This section determines the share of Nb replaced by Hf for which Nb3B2 (P4/mbm) attains a formation energy of -0.4866 eV/atom, to within 0.0090 eV/atom, using PET-OMat-S calculations in UPET. Runs can be carried out only at 0, 16.7, 50, 83.3 and 100 %, so the answer has to be found among these settings.

At 100 %, the first run gives a value of -0.4416 eV/atom.

The search began at one of the two extreme settings, and the value obtained there was too high. This leaves only the settings on a single side as options, and 83.3 % was run next. It gave -0.4824 eV/atom.

With -0.4824 eV/atom at 83.3 %, the target of -0.4866 eV/atom is met, after two runs in total.